What share of Se replaced by Sb gives TaSe2 (P6_3/mmc) the distance to the site's neighbours we want?

The aim is to find the share of Se replaced by Sb that gives TaSe2 (P6_3/mmc) a distance to the site's neighbours of 3.0261 Å, within 0.0200 Å. This is worked out with a series of calculations using rVV10 in the unnamed plane-wave code. The choice is limited to the settings that can actually be calculated, namely 0, 2.78, 6.25 and 25 %.

To begin with, a run at 0 % gives 2.6345 Å. The opening run sat at one end of the range of settings, and its value was too low. With only one direction left to explore, we move to 6.25 %, which produces 2.9257 Å. This is closer, but not there yet. The next run goes further, to 25 %, and gives 3.0263 Å. This meets the target of 3.0261 Å within the tolerance, so no further runs are needed. In all, the search took three runs.